### Matching a wanted lattice parameter a in Mg4TiSiO8 (P3m1) by changing the share of O replaced by F

The task is to find the share of O replaced by F at which Mg4TiSiO8 (P3m1) has a lattice parameter a of 6.0605 Å, within 0.0020 Å. I use MACE-MPA-0 calculations in MACE for it. I can run the calculations at 0, 4.17, 6.25 and 12.5 % and at no other settings.

At 4.17 %, the first run comes out at 6.0554 Å.

The value is too low. With only one run I cannot tell the direction, so I try 0 % next and get 6.0642 Å. Although 6.0605 Å falls between the results for the neighbouring settings 0 % and 4.17 %, neither of them comes within the tolerance, so the search ends without a match. Of the two, 0 % comes closest with 6.0642 Å, and interpolating linearly between them puts the target near 1.8 %.